# A chosen minimum direct gap sought among crystals that contain lead

Among 8 crystals that contain lead, one with a minimum direct gap of 1.138 eV, within 0.050 eV, was to be found. Candidates were calculated one at a time with rev-vdW-DF2 in CP2K 2026.2. Before these calculations, the structures were relaxed with r2SCAN. The mean atomic mass is already known for every candidate and is listed below:

```
candidate  structure  mean atomic mass (u)
ZnSnPbSe4        I-4                101.02
Si4PbC5           Cm                 37.96
ZnSiPbSe4        I-4                 88.08
La2HfPbO6        R-3                 75.95
Ba2ZrPbO6       I4/m                 66.91
ZrTiPb2O6       Pmm2                 64.95
Pb4TeSe2S       C2/m                143.30
ZnGePbSe4        I-4                 94.44
```

Earlier results for crystals that contain lead show that those with a higher mean atomic mass mostly have a smaller minimum direct gap, and this was used to guide the choice of candidates.

The first candidate taken was Ba2ZrPbO6, and its minimum direct gap came out as 2.291 eV. To bring the result down, ZnSnPbSe4 was taken next, as its mean atomic mass of 101.02 u is higher. It gave 1.162 eV. With this value the target of 1.138 eV is reached within the tolerance, and this crystal was taken as the answer after two runs.